The task is to find which of 13 aluminium-doped crystals that contain oxygen comes to a change in volume per atom of -4.7 %, allowing 0.2 %. The candidates are calculated with r2SCAN in the unnamed code, one at a time.

The following table shows the distance to the site's neighbours of the candidates, which is known from earlier calculations.

<table>
<tr><th>candidate</th><th>crystal structure</th><th>defect</th><th>mean distance to neighbours (Å)</th></tr>
<tr><td>GaBiTeO6</td><td>P312</td><td>Al-doped, cell of 54 atoms</td><td>1.92</td></tr>
<tr><td>CdSiSnO5</td><td>C2/c</td><td>Al-doped, cell of 32 atoms</td><td>1.76</td></tr>
<tr><td>InAgO2</td><td>R-3m</td><td>Al-doped, cell of 28 atoms</td><td>1.95</td></tr>
<tr><td>InCuO2</td><td>R-3m</td><td>Al-doped, cell of 28 atoms</td><td>1.95</td></tr>
<tr><td>Pb3O4</td><td>Pbam</td><td>Al-doped, cell of 28 atoms</td><td>1.99</td></tr>
<tr><td>Cd2SnO4</td><td>Pbam</td><td>Al-doped, cell of 28 atoms</td><td>1.96</td></tr>
<tr><td>PbO2</td><td>Pbcn</td><td>Al-doped, cell of 24 atoms</td><td>1.94</td></tr>
<tr><td>SiGeO4</td><td>Cmmm</td><td>Al-doped, cell of 48 atoms</td><td>1.88</td></tr>
<tr><td>Zn2In2CdO6</td><td>R3m</td><td>Al-doped, cell of 44 atoms</td><td>1.81</td></tr>
<tr><td>ZnCdO2</td><td>P3m1</td><td>Al-doped, cell of 48 atoms</td><td>1.79</td></tr>
<tr><td>MgZn4O5</td><td>R3m</td><td>Al-doped, cell of 30 atoms</td><td>1.79</td></tr>
<tr><td>Y2CN2O2</td><td>P6_3/mmc</td><td>Al-doped, cell of 42 atoms</td><td>1.69</td></tr>
<tr><td>GaInO3</td><td>P6_3/mmc</td><td>Al-doped, cell of 40 atoms</td><td>1.99</td></tr>
</table>

For aluminium-doped crystals that contain oxygen, previous calculations suggest that a larger distance to the site's neighbours usually goes together with a smaller value of the change in volume per atom. The search made use of this trend. For the first candidate, Al-doped Cd2SnO4, the calculated change in volume per atom is -2.8 %. This is too high, so the next candidate has a larger distance to the site's neighbours: Al-doped Pb3O4, with 1.99 Å. It gives -4.7 %. With -4.7 %, Al-doped Pb3O4 is close enough to -4.7 %, and the search ends after two runs.